Here we search for one setting. What pressure brings the lattice parameter a of Si3Ge2SnN8 (Pm) to 7.710 Å? We accept any result within 0.020 Å. The runs use the unnamed code with PBEsol. The answer must come from the settings we can actually run. Those are 0, 5, 10 and 15 GPa, and only those.

First try: 0 GPa. This gives 7.844 Å. Physics tells us that pressure usually shortens the lattice parameters. The value is too high, so we step to 5 GPa. The result is 7.713 Å. This is close enough to the target of 7.710 Å. We stop here.